**Tuning the density of Ta2NbSi6 (C222) by strain along [010] under uniaxial stress**

At which strain along [010] under uniaxial stress does the density of Ta2NbSi6 (C222) reach 7.906 g/cm³, within 0.010 g/cm³? PBEsol calculations in GPAW answer this. The answer is limited to the computed settings, which are -1.2, 0, +1.2 and +2.4 %.

A first calculation at 0 % yields 8.002 g/cm³.

The current result is too high, and stretching a crystal usually lowers its density. The search therefore moves to +2.4 %. This gives 7.875 g/cm³.

Since the target falls between the runs at 0 % and +2.4 %, the next run is at +1.2 %, between them. The result is 7.938 g/cm³.

The search ends without a setting that satisfies the tolerance. The results for the neighbours +1.2 % and +2.4 % lie on either side of 7.906 g/cm³. The better of the two is +2.4 %, at 7.875 g/cm³. Linear interpolation between them suggests a setting of about +1.8 %.